Biaxial strain in the (001) plane as a control of the Fermi velocity in ZrCrN2 (P4/mmm)

We determine the biaxial strain in the (001) plane at which the Fermi velocity of ZrCrN2 (P4/mmm) reaches 5.44 ×10⁵ m/s, within 0.02 ×10⁵ m/s, using PBEsol calculations in FLEUR. Calculations are available only at 0, +0.75, +1.5 and +2.25 %.

We begin at 0 %, which gives 5.86 ×10⁵ m/s. Because the first run, at the end of the range, produced a value above the target, the search continued on the only side left. The run at +1.5 % gave 5.57 ×10⁵ m/s.

From the last two runs, a linear estimate puts the target at about +2.17 %. The closest available setting is +2.25 %, which gives 5.44 ×10⁵ m/s. This value falls within the tolerance, and no further runs are needed.